We search 12 crystals that contain fluorine for one with a formation energy of -0.808 eV/atom, within 0.080 eV/atom, and calculate each candidate in turn with rVV10 in the unnamed code.

Earlier calculations give the volume per atom for every candidate, as the following table shows.

```json
[
  {"candidate": "Pb4NClF4", "structure": "Cm", "volume per atom (Å³)": 22.3},
  {"candidate": "H3CF", "structure": "P2_1/c", "volume per atom (Å³)": 8.8},
  {"candidate": "GeSnPb2F8", "structure": "P4mm", "volume per atom (Å³)": 15.8},
  {"candidate": "H2SeC10O2F4", "structure": "P-1", "volume per atom (Å³)": 11.7},
  {"candidate": "C5F4", "structure": "P2_1/c", "volume per atom (Å³)": 12.0},
  {"candidate": "H7C14N2F", "structure": "P-1", "volume per atom (Å³)": 10.6},
  {"candidate": "GePbF4", "structure": "P2_1", "volume per atom (Å³)": 15.7},
  {"candidate": "RbKAl2F8", "structure": "Cmmm", "volume per atom (Å³)": 13.6},
  {"candidate": "Ge2SnPbF8", "structure": "P1", "volume per atom (Å³)": 16.1},
  {"candidate": "C4S3F4", "structure": "P-1", "volume per atom (Å³)": 15.6},
  {"candidate": "CsLiCdF4", "structure": "P4/mmm", "volume per atom (Å³)": 19.9},
  {"candidate": "CsLiCuF4", "structure": "P4/mmm", "volume per atom (Å³)": 16.0}
]
```

Earlier results for crystals that contain fluorine suggest a rule of thumb. If the volume per atom is larger, the formation energy is mostly lower, and this steers the search.

We begin with GePbF4 and obtain a formation energy of -2.369 eV/atom. Too low, so we pick H7C14N2F, with a smaller volume per atom of 10.6 Å³, and get -0.084 eV/atom. From the last two points, a straight line gave about 12.2 Å³ for the volume per atom at the target. C5F4, with 12.0 Å³, was nearest among those left and gave -0.832 eV/atom. The search therefore ends with this crystal as the one we are looking for.